# SiC (zinc blende): adjusting the pressure to match a given mean nearest-neighbour distance

Here is a search problem. For SiC (zinc blende), at which pressure does the mean nearest-neighbour distance come to 1.8539 Å within 0.0020 Å? The runs use r2SCAN in GPAW. For this exercise, a calculation can be done at 0, 5, 10 and 15 GPa, but not in between or beyond these values.

We start at 10 GPa. The result is 1.8647 Å. The current value is too high, and pressure usually brings the atoms closer together. Both together point to 15 GPa as the next setting. Running it gives 1.8534 Å. We are within the tolerance now, and the search stops. To hit 1.8539 Å exactly, interpolation between the runs suggests a setting of about 14.78 GPa.